Which of 15 crystals of space group Im-3 has a volume per atom of 11.67 Å³, within 0.60 Å³? The volume per atom is calculated for one candidate at a time with PBE in VASP 6.6.1.

Known values of the mean atomic mass for the candidates are as follows.

| candidate | mean atomic mass (u) |
|---|---|
| LaOs4Sb12 | 138.9 |
| Pr12Ni6Pb | 118.4 |
| CoSb3 | 106.1 |
| Y12InCo6 | 80.8 |
| Y12Ni6Pb | 85.6 |
| SrCu3Ru4O12 | 43.7 |
| V4Mn3PbO12 | 38.4 |
| CaCu3Pt4O12 | 60.2 |
| FeSb3 | 105.3 |
| YMn4As12 | 71.0 |
| SmFe4P12 | 43.8 |
| Al12W | 39.0 |
| TaAl12 | 38.8 |
| CaCu3Sn4O12 | 44.9 |
| KCo4Sb12 | 102.1 |

Among crystals of space group Im-3, a higher mean atomic mass has mostly gone together with a larger volume per atom in earlier results. The search uses this as a guide.

We start with LaOs4Sb12. Its volume per atom comes out as 24.60 Å³. The value is too high, so the search turns to a lower mean atomic mass: YMn4As12, at 71.0 u, gives 17.88 Å³. The value is too high. We move to a lower mean atomic mass and take V4Mn3PbO12 (38.4 u), which gives 10.49 Å³. From the last two points, a straight line suggests a mean atomic mass of about 43.6 u. Among those left, SrCu3Ru4O12 is closest at 43.7 u. Its result is 10.56 Å³. The result lies below the target, which points to a higher mean atomic mass. The next candidate is CaCu3Sn4O12, with 44.9 u, and it gives 11.74 Å³. This crystal is the one that was looked for, so the search ends here.